Locating the pressure that yields the required volume per atom in Cu2AsCl (P3m1)

This entry records a search for the pressure that brings the volume per atom of Cu2AsCl (P3m1) to 16.531 Å³, with a tolerance of 0.050 Å³. Each run uses r2SCAN in GPAW. Calculations are available only at 0, 1.5, 3 and 4.5 GPa.

The initial calculation, at 0 GPa, returns 17.213 Å³. At this stage the result is too high. It is known that pressure lowers the volume per atom, so the search moved to 3 GPa, which gave 16.552 Å³. As this is within the tolerance around the target, the search ends.